Which of 14 crystals of two elements has a Young's modulus of 140.12 GPa, within 10.00 GPa? To answer this, the Young's modulus is computed for each candidate in turn, with PET-OMAD-S in UPET.

Values of volume per atom from earlier calculations are available for all candidates and are given below.

| candidate | volume per atom (Å³) |
|---|---|
| InSb (wurtzite) | 34.6 |
| W2C (Pnnm) | 12.3 |
| GeO2 (I4_1/amd) | 10.5 |
| ZnAu3 (Cu3Au type) | 16.1 |
| Ti3Al (Cu3Au type) | 16.1 |
| TaV2 (cubic Laves) | 14.6 |
| NiCu3 (P-6m2) | 11.0 |
| Be2C (antifluorite) | 6.7 |
| RuS2 (Pa-3) | 14.5 |
| TlI (rock salt) | 40.6 |
| KNa3 (Fm-3m) | 43.7 |
| BaZn (CsCl type) | 31.9 |
| PdPt3 (Cu3Au type) | 14.8 |
| CaSe (P6_3/mmc) | 31.0 |

The choice was guided by a trend found in earlier results for crystals of two elements: where the volume per atom is larger, the Young's modulus is mostly lower.

The first calculation, for RuS2, yields a Young's modulus of 291.37 GPa.

Since the result is too high, CaSe is chosen next for its larger volume per atom of 31.0 Å³. Its calculated value is 28.12 GPa.

The result lies below the target, so ZnAu3, whose volume per atom is smaller at 16.1 Å³, is calculated next. It yields 66.86 GPa.

The value falls short of the target. The next candidate therefore has a smaller volume per atom: TaV2, at 14.6 Å³, which gives 133.59 GPa.

This crystal is therefore the one sought.